The search covers 15 films that contain nitrogen. For each candidate, VASP 6.6.1 calculates the work function with PBEsol. The target is 3.87 eV, with a tolerance of 0.07 eV. Earlier calculations provide the starting data. The table lists the mean nearest-neighbour distance for each candidate.

| candidate | crystal structure | film | mean nearest-neighbour distance (Å) |
|---|---|---|---|
| LuSc2N3(10-10) | P-3m1 | 11.2 Å | 2.1229 |
| ZrHfN2(010) | C2/m | 6.3 Å | 2.1282 |
| TiRuMo2N2(100) | Imm2 | 6.3 Å | 2.0474 |
| TaNbN(100) | P4/nmm | 7.8 Å | 2.1151 |
| WN(10-10) | wurtzite | 7.5 Å | 1.9723 |
| Sc2AlIn2N5(100) | C2/m | 4.6 Å | 2.0769 |
| Ba4Ca6N5(11-20) | – | 9 Å, Ba at the surface | 2.3426 |
| Zr5HfN6(010) | C2/m | 9.6 Å | 2.1918 |
| TaVN(100) | P4/nmm | 4.6 Å | 2.0032 |
| Sc2AlN3(001) | Immm | 4.6 Å | 2.0823 |
| Ta2MoCN2(010) | Amm2 | 9.1 Å | 2.0179 |
| ZrTi5N6(100) | C2/m | 19.2 Å | 2.0835 |
| AlBSbN(11-20) | R3m | 5.1 Å | 1.7643 |
| HfTiCN(11-20) | R3m | 9.4 Å | 2.0879 |
| ZrN(110) | rock salt | 8.0 Å | 2.1767 |

Among films that contain nitrogen, a larger mean nearest-neighbour distance mostly goes with a smaller work function. The search uses this to choose the next candidate. The first candidate is Zr5HfN6(010). Its work function comes out as 2.75 eV. Since the value is too low, the next crystal needs a smaller mean nearest-neighbour distance. Ta2MoCN2(010) has a mean nearest-neighbour distance of 2.0179 Å. Its calculated value is 4.45 eV. A linear estimate from the last two results points to a mean nearest-neighbour distance of about 2.0772 Å. The closest remaining candidate is Sc2AlIn2N5(100), with 2.0769 Å. Its result is 4.97 eV. The result for Sc2AlIn2N5(100) does not follow the rule of thumb. It lies further from the target. Other factors besides the mean nearest-neighbour distance matter. Since the value is too high, the next crystal needs a larger mean nearest-neighbour distance. ZrN(110) has a mean nearest-neighbour distance of 2.1767 Å. Its calculated value is 2.96 eV. The last two results define a straight line in mean nearest-neighbour distance. This line meets the target near 2.1315 Å. ZrHfN2(010) is nearest to that, at 2.1282 Å, and gives 3.86 eV. This crystal meets the tolerance. The search among candidates is complete.